Among 14 films that contain phosphorus, we look for one with an ionisation energy of 5.50 eV, to within 0.04 eV. Each candidate is calculated in turn, with PBEsol in Quantum ESPRESSO.

Here is the band gap for each candidate, taken from earlier calculations.

| candidate | crystal structure | film | band gap (eV) |
|---|---|---|---|
| AlBPN(11-20) | R3m | 7.9 Å | 0.9 |
| In2B2SbP3(11-20) | – | 7 Å, Sb at the surface | 0.5 |
| AlPO4(100) | I-4 | 7.6 Å | 3.7 |
| AlGa2AsP2(010) | Imm2 | 3.9 Å | 1.8 |
| Al3Ga3Sb2As3P(010) | Cm | 6.1 Å | 0.2 |
| AlGaPN(11-20) | P3m1 | 8.6 Å | 1.1 |
| BiP(11-20) | R3m | 10.2 Å | 0.2 |
| Al2AsP(110) | Pmn2_1 | 13.6 Å | 1.5 |
| GaIn2P3(010) | Imm2 | 12.1 Å | 1.1 |
| CaCuP(11-20) | P6_3/mmc | 8.0 Å | 0.8 |
| AlGa2In2P5(010) | Imm2 | 7.9 Å | 1.1 |
| AlGa2P2N(11-20) | P3m1 | 5.5 Å | 0.6 |
| Ga3SbAsP(010) | Imm2 | 8.1 Å | 0.6 |
| Ga2InAs2P(11-20) | P3m1 | 6.1 Å | 0.4 |

For films that contain phosphorus, earlier results suggest a simple rule: a larger band gap mostly means a higher ionisation energy. We follow it here. We begin with AlGa2In2P5(010), which gives 5.28 eV. Below the target, so we choose Al2AsP(110), whose band gap of 1.5 eV is larger, and obtain 5.50 eV. That is within the tolerance, so the search is over.